Finding the pressure that gives ScGaN2 (R-3m) the wanted mean nearest-neighbour distance

At which pressure does the mean nearest-neighbour distance of ScGaN2 (R-3m) reach 2.150 Å, within 0.002 Å? I answer this question with PBEsol calculations in Quantum ESPRESSO 7.5. I can only run the calculation at the following settings: 0, 4, 8 and 16 GPa.

A run at 8 GPa comes first, and it yields 2.137 Å.

My result is too low at this point. Since pressure usually brings the atoms closer together, the next setting should be 4 GPa. It gives 2.149 Å.

That meets the target: at 4 GPa the value is 2.149 Å.